Target: a maximum zone-centre phonon frequency without LO shift of 784 cm⁻¹ (tolerance 30 cm⁻¹) among 9 crystals of space group P4/mmm. I run SevenNet-l3i5 in SevenNet 0.13.0 on one candidate after another.

I already have the mean atomic mass for each of them:

| candidate | mean atomic mass (u) |
|---|---|
| MnFeNi6 | 57.87 |
| YHF2 | 31.98 |
| ZnCdSn2O4 | 59.90 |
| VAl2Ge | 44.38 |
| KLaHf2Se6 | 100.88 |
| ZnNiCu2 | 62.79 |
| KRu2BiO6 | 54.62 |
| LaTiAl2O6 | 33.67 |
| Ba2ScTaO6 | 59.66 |

I go by a trend from earlier results for crystals of space group P4/mmm: the ones with a higher mean atomic mass mostly have a lower maximum zone-centre phonon frequency without LO shift. I begin with MnFeNi6 and get 282 cm⁻¹. That is below the target. I move to a lower mean atomic mass and take LaTiAl2O6 (33.67 u), which gives 918 cm⁻¹. Taking the last two results as a straight line, the target lies at a mean atomic mass near 38.77 u, so I calculate VAl2Ge (44.38 u) next: 305 cm⁻¹. Stopping the search. The rule I followed, together with the results so far, points to a mean atomic mass between 33.67 u and 44.38 u for the crystal I am after. I have no untried candidate in that window. Of everything I computed, LaTiAl2O6 came closest, at 918 cm⁻¹.